# Search of crystals of two elements for a set value of bulk modulus

Calculations with PET-OMAD-S+D3(BJ) in UPET are used to find, among 12 crystals of two elements, one whose bulk modulus is 260.2 GPa within 9.0 GPa. Candidates are taken one at a time.

The table below gives the mean nearest-neighbour distance of each candidate, taken from earlier calculations.

```
candidate,structure,mean nearest-neighbour distance (Å)
AlN,rock salt,2.009
BN,zinc blende,1.555
BP,zinc blende,1.942
BaCl2,fluorite,3.102
GaAs,zinc blende,2.427
InSb,wurtzite,2.786
CdTe,wurtzite,2.776
CuCl,zinc blende,2.264
LiBr,zinc blende,2.468
MgCl2,CdI2 type,2.479
InAs,wurtzite,2.608
GaSb,zinc blende,2.614
```

Earlier results for crystals of two elements show that those with a larger mean nearest-neighbour distance mostly have a lower bulk modulus. This trend, which holds for crystals of two elements, guides the choice of candidates.

For InAs, the first candidate, the bulk modulus comes out at 58.5 GPa. Since the result falls short of the target, AlN is chosen next for its smaller mean nearest-neighbour distance of 2.009 Å. Its value is 265.9 GPa. This crystal matches the target within the tolerance and is the one sought.